Which of the crystals that contain oxygen reaches a given bulk modulus

Using MACE-MPA-0 in MACE 0.3.16, we work through 10 crystals that contain oxygen, one at a time, in search of a bulk modulus of 59.6 GPa within 4.0 GPa.

The following table shows the formation energy of each candidate, taken from earlier calculations.

| candidate | structure | formation energy (eV/atom) |
|---|---|---|
| AlAgO2 | I-42d | -2.02 |
| Ce2AlRuO6 | P4/mmm | -2.66 |
| Sc2TaNbO8 | C222 | -3.26 |
| LaRuBi2O6 | R3 | -1.72 |
| BaNaCuO2 | C2/c | -1.63 |
| MgZn2O3 | P3m1 | -1.97 |
| CsRbNa4B2O6 | Pmm2 | -2.07 |
| BaCa3O4 | C2/m | -2.88 |
| Mg4ZnCdO6 | P1 | -2.29 |
| YAs3O8 | Cm | -1.69 |

For crystals that contain oxygen, earlier results link a higher formation energy to a mostly lower bulk modulus, and the search relies on this link. Our first calculation, for BaNaCuO2, gives a bulk modulus of 46.4 GPa. Since the result is too low, the next candidate has a lower formation energy. We choose MgZn2O3 (-1.97 eV/atom) and obtain 125.3 GPa. A straight line through the last two results crosses the target at a formation energy near -1.69 eV/atom. We therefore calculate YAs3O8, whose formation energy of -1.69 eV/atom is closest, and get 70.8 GPa. None of the untried candidates has a formation energy between -1.69 eV/atom and -1.63 eV/atom, the range in which the results so far and the search rule place the wanted crystal. The search therefore ends after three runs without finding it. The closest value belongs to YAs3O8, at 70.8 GPa.